My aim in this section is to find the share of Hg replaced by Zn at which Hg3SeS2 (Cm) attains a lattice parameter b of 11.7431 Å, to within 0.0500 Å. The calculations were done with PET-OMAD-S, using UPET 0.3.1. The available data are limited to the settings 0, 33.3, 50, 83.3 and 100 %.

The first run, at 0 %, gives 12.6349 Å. I began at one end of the range of settings, and the result there was too high. All remaining candidates lie on the opposite side, so the second run uses 50 %. It gives 12.0426 Å. The straight line through the previous two results meets the target near 75 %. I chose 83.3 % as the closest setting and obtained 11.7266 Å. This lies within the tolerance of the target, so I end the search here, after three runs.